The aim is to find, among 12 cadmium-doped crystals, a crystal whose maximum gap near the Fermi level comes to 4.869 eV within 0.100 eV. The maximum gap near the Fermi level of one candidate at a time is calculated with r2SCAN+rVV10 in the unnamed code. The following table lists the candidates together with their change in volume per atom, which earlier calculations had already provided.

| candidate | crystal structure | defect | change in volume (%) |
|---|---|---|---|
| ZnCu2GeS4 | I-42m | Cd-doped, cell of 40 atoms | 1.32 |
| SnSe2 | CdI2 type | Cd-doped, cell of 27 atoms | -1.93 |
| Cs2YAgF6 | Fm-3m | Cd-doped, cell of 40 atoms | 1.41 |
| Mg2GeO4 | spinel | Cd-doped, cell of 56 atoms | 1.60 |
| GeSb4Te6S | P-3m1 | Cd-doped, cell of 48 atoms | -1.16 |
| Mg3Zn2O5 | I4/mmm | Cd-doped, cell of 50 atoms | 1.71 |
| Y2ZnNiO6 | R-3 | Cd-doped, cell of 40 atoms | 3.63 |
| LiCl | Immm | Cd-doped, +1.5% biaxial strain in the (110) plane, cell of 54 atoms | 1.58 |
| LaYAl2O6 | R32 | Cd-doped, cell of 40 atoms | 4.19 |
| ZnSe | zinc blende | Cd-doped, cell of 54 atoms | 0.91 |
| GeSb4Te7 | P-3m1 | Cd-doped, cell of 48 atoms | -1.52 |
| AlGa5N6 | P3m1 | Cd-doped, cell of 48 atoms | 1.45 |

For cadmium-doped crystals, earlier results show that the change in volume per atom and the maximum gap near the Fermi level mostly rise together, with a larger change in volume per atom usually meaning a larger maximum gap near the Fermi level. This pattern guided which candidates were tried. Calculating Cd-doped GeSb4Te6S first yields a maximum gap near the Fermi level of 0.450 eV. The value falls short, so Cd-doped LaYAl2O6 is calculated next, as its change in volume per atom of 4.19 % is larger. This gives 4.831 eV. With this the search ended, since this crystal meets the target of 4.869 eV, after two runs in total.